Which of the crystals that contain nickel has the wanted maximum atomic orbital moment

Which of 10 crystals that contain nickel has a maximum atomic orbital moment of 0.064 μB, within 0.002 μB? The maximum atomic orbital moment is calculated with PBEsol+SOC in VASP, one candidate at a time. The crystal structures were relaxed beforehand with r2SCAN, a different method from the one used for the values here.

The following table collects the maximum atomic spin moment of the candidates from earlier calculations.

```
candidate	structure	max. spin moment of an atom (μB)
NiAuO2	R-3m	0.743
LiNiO2	R-3m	0.730
Fe2NiPt5	I4/mmm	3.144
La2NiO4	I4/mmm	0.671
MnCo5Ni2	I4/mmm	2.861
MnNi3	Cu3Au type	3.166
Fe2NiSn	F-43m	2.725
Co7Ni2	P-31m	1.689
BaNi4O8	R-3m	1.068
Al2CoNi	Heusler	0.307
```

Within crystals that contain nickel, the maximum atomic orbital moment has mostly been larger where the maximum atomic spin moment is larger, according to earlier results. This rule, limited to crystals that contain nickel, steers the choice of candidates.

For La2NiO4, the first candidate, the calculated maximum atomic orbital moment is 0.021 μB. Since the result lies below the target, we turn to a crystal with a larger maximum atomic spin moment. This is Fe2NiSn, at 2.725 μB, and it gives 0.065 μB. This crystal is the one that was looked for, so the search ends here.